# Matching a wanted maximum zone-centre phonon frequency without LO shift within a set of crystals of two elements

The search covered 11 crystals of two elements, and the aim was a maximum zone-centre phonon frequency without LO shift of 435 cm⁻¹, within 20 cm⁻¹. The maximum zone-centre phonon frequency without LO shift was obtained for each candidate in turn with PBEsol in CP2K 2026.2.

Earlier calculations had already given the bulk modulus for every candidate. These values are collected below.

| candidate | bulk modulus (GPa) |
|---|---|
| CdTe (zinc blende) | 42.44 |
| AlAs (zinc blende) | 68.65 |
| MnAu (CsCl type) | 133.69 |
| WO3 (ReO3 type) | 247.49 |
| BSb (zinc blende) | 99.02 |
| MnPt (P4/mmm) | 185.67 |
| GaAs (zinc blende) | 66.57 |
| TaAl3 (I4/mmm) | 133.75 |
| ZnCu (CsCl type) | 137.81 |
| YAl2 (cubic Laves) | 82.19 |
| CdSe (zinc blende) | 52.10 |

Previous results had indicated that, among crystals of two elements, a higher bulk modulus usually meant a higher maximum zone-centre phonon frequency without LO shift, and candidates were chosen with this in view.

A first calculation, for AlAs, gave a maximum zone-centre phonon frequency without LO shift of 353 cm⁻¹. This was too low, so a crystal with a higher bulk modulus was taken next: BSb, whose bulk modulus was 99.02 GPa. It gave 587 cm⁻¹. A straight line through the last two results put the target at a bulk modulus of about 79.29 GPa. Of the candidates left, YAl2 came nearest, at 82.19 GPa, and it gave 389 cm⁻¹. The search ended without a match. Taken together with the rule that had guided it, the results indicated that the desired crystal would have its bulk modulus between 82.19 GPa and 99.02 GPa, yet none of the candidates still untried fell within that range. The nearest value obtained was that of YAl2, at 389 cm⁻¹.